### Selection of a crystal by minimum optical phonon frequency among crystals of space group R3

The task is to find which of 12 crystals of space group R3 has a minimum optical phonon frequency of 153.3 cm⁻¹, within 4.0 cm⁻¹. The minimum optical phonon frequency is calculated for one candidate at a time with PBEsol in VASP 6.6.1. Values of bulk modulus for each candidate, from earlier calculations, are listed below.

| candidate | bulk modulus (GPa) |
|---|---|
| Hf3Sn3N8 | 112.3 |
| YGa2InO6 | 177.1 |
| ZnCdSi2O6 | 140.7 |
| CsCdAs3O6 | 25.5 |
| ScAlGa2Se6 | 73.4 |
| Li2TaBiO6 | 118.5 |
| Sc2GaInS6 | 85.1 |
| Lu2GaInO6 | 170.2 |
| Sc2AlGaSe6 | 52.5 |
| CsCdP3O6 | 40.0 |
| AlGa3O6 | 224.7 |
| AlGa2InO6 | 202.7 |

The selection uses a trend from earlier results for crystals of space group R3: where the bulk modulus is higher, the minimum optical phonon frequency is mostly higher. AlGa3O6 is calculated first and gives 165.2 cm⁻¹. Since the value is above the target, AlGa2InO6 is chosen next for its lower bulk modulus of 202.7 GPa. It yields 149.8 cm⁻¹. The result matches the target, which identifies this crystal as the one sought and ends the search.